The aim is to find the strain along [100] under uniaxial stress at which the uniaxial stress of W3Mo (P2/m) equals 3.1 GPa, within a tolerance of 0.6 GPa. The calculations use EAM in LAMMPS 22 Jul 2025. The set of settings at which calculations were possible is limited to -1.5, -0.75, +0.75 and +1.5 %.

Calculated at +1.5 %, the value is 5.3 GPa.
Given that the present result is too high, and given that more stretching needs more tensile stress, the appropriate next setting is -0.75 %. It gives -2.9 GPa.
The last two results, joined by a straight line, indicate a setting of about +0.90 %. The next run uses the closest available value, +0.75 %, and gives 2.7 GPa.
This value meets the target of 3.1 GPa within the tolerance, so no further runs are required.